## The strain along [111] under uniaxial stress at which BP (zinc blende) reaches a target bulk modulus

Using PBEsol in Quantum ESPRESSO, we determine the strain along [111] under uniaxial stress at which BP (zinc blende) attains a bulk modulus of 169 GPa, to within 1 GPa. We compute this quantity only at -1, 0, +1 and +2 %.

Starting at -1 %, we obtain a value of 175 GPa. Because the first run sits at an extreme setting and its value exceeds the target, every remaining candidate lies on one side. The next run uses 0 % and yields 169 GPa. This result lies within the tolerance, and the search ends.